For Si (diamond), the band gap depends on shear strain between [001] and [110]. Which value gives 0.90 eV, within 0.02 eV? HSEsol calculations in VASP 6.6.1 decide. Structure relaxation was done separately, with r2SCAN. The choice of settings is fixed. Calculations can be done at 0, +1.5, +3 and +4.5 %, and at no other values.

The first run, at 0 %, gives 1.08 eV.
Because the first run sat at the end of the range and came out too high, only one side can be searched. +1.5 % is tried next. It yields 1.00 eV.
By a straight line through the last two points, the target lies at about +3.4 %. The run at +3 %, the nearest setting, gives 0.90 eV.
Close enough. The target of 0.90 eV is reached, and the search ends after three runs.